The question is which strain along [100] under uniaxial stress gives Si4GeSnN8 (P1) a density of 4.465 g/cm³, allowing a deviation of 0.005 g/cm³. I answer it with tblite, at the GFN1-xTB level. The available settings are limited to -2.4, -1.2, 0, +1.2 and +2.4 %. No other settings can be run.

At 0 % the result is 4.438 g/cm³. The value so far is too low. Since stretching a crystal usually lowers its density, I move to -1.2 %, which gives 4.463 g/cm³. This result lies close enough to 4.465 g/cm³, and the search ends after two runs.